## Finding the biaxial strain in the (001) plane that gives ScVO4 (I4_1/amd) a target density

I want the biaxial strain in the (001) plane at which the density of ScVO4 (I4_1/amd) reaches 3.670 g/cm³, within 0.007 g/cm³. I calculate it with HSE06 in VASP. Runs are possible at 0, +1, +2 and +3 % only.

The first run, at 0 %, gives 3.771 g/cm³. Current result: too high. Because stretching a crystal usually lowers its density, the next setting is +2 %. It gives 3.672 g/cm³. +2 % meets the target with 3.672 g/cm³. I needed two runs.